## Screening of crystals that contain tin for a target effective electron mass

To identify a crystal with an effective electron mass of 0.23 mₑ (tolerance 0.01 mₑ) among 10 crystals that contain tin, PBE+D3(BJ) calculations were run in SIESTA 5.4.2 for one candidate at a time. All crystal structures had been relaxed with PBEsol before these calculations.

Previously calculated values of the band gap for the candidates are summarised below.

| candidate | structure | band gap (eV) |
|---|---|---|
| ZnSnO3 | C2/m | 0.75 |
| Rb2CaSnIBr5 | Pmmm | 1.05 |
| Li8SnO6 | R-3 | 4.02 |
| SiGeSnN4 | Pm | 1.81 |
| Ge3SnO8 | Immm | 0.98 |
| Al4SnO8 | C2/m | 3.48 |
| ZnCdSn2O6 | R3 | 1.34 |
| Na4SnO4 | P-1 | 2.25 |
| Si2GeSnO8 | Pm | 2.11 |
| Cs4SnPb3Cl12 | Im-3m | 1.56 |

The choice was guided by earlier results for crystals that contain tin, in which a larger band gap mostly went with a larger effective electron mass. The first candidate was Si2GeSnO8, for which the effective electron mass came out as 0.33 mₑ. Since the value exceeded the target, the next candidate had a smaller band gap. This was ZnCdSn2O6 (1.34 eV), which gave 0.18 mₑ. A straight line through the last two results placed the target at a band gap of about 1.60 eV. Of the remaining candidates, Cs4SnPb3Cl12 came closest (1.56 eV) and gave 0.23 mₑ. This value agreed with the target of 0.23 mₑ within the tolerance, and the crystal was taken as the one sought.